Screening crystals with the Heusler structure for a prescribed shear modulus

Among 9 crystals with the Heusler structure, we seek one with a shear modulus of 20.7 GPa within 2.0 GPa. The shear modulus is calculated for one candidate at a time with MACE-MPA-0 in MACE 0.3.16.

Earlier calculations provide the mean nearest-neighbour distance for every candidate, as summarised in the following table.

```json
[
  {"candidate": "NaLi2Pb", "mean nearest-neighbour distance (Å)": 3.0615},
  {"candidate": "CrGaCo2", "mean nearest-neighbour distance (Å)": 2.4794},
  {"candidate": "InFeCo2", "mean nearest-neighbour distance (Å)": 2.5894},
  {"candidate": "Ni2AgSn", "mean nearest-neighbour distance (Å)": 2.6750},
  {"candidate": "Mg2AgAu", "mean nearest-neighbour distance (Å)": 2.8650},
  {"candidate": "CsNa2Sb", "mean nearest-neighbour distance (Å)": 3.4990},
  {"candidate": "LiTaRu2", "mean nearest-neighbour distance (Å)": 2.6532},
  {"candidate": "LiMg2Ga", "mean nearest-neighbour distance (Å)": 2.8857},
  {"candidate": "TmInAg2", "mean nearest-neighbour distance (Å)": 3.0089}
]
```

For crystals with the Heusler structure, prior data suggest that the mean nearest-neighbour distance and the shear modulus move in opposite directions: a larger mean nearest-neighbour distance mostly coincides with a lower shear modulus. This relation is used to guide the search.

The first candidate is CrGaCo2, with a calculated shear modulus of 64.9 GPa. With the result too high, TmInAg2 is selected for its larger mean nearest-neighbour distance (3.0089 Å). Its calculated value is 27.4 GPa. A linear estimate places the target at a mean nearest-neighbour distance of about 3.1035 Å. Among the candidates still available, NaLi2Pb (3.0615 Å) lies nearest and returns 19.7 GPa. With this result, the desired crystal has been found after three runs in total.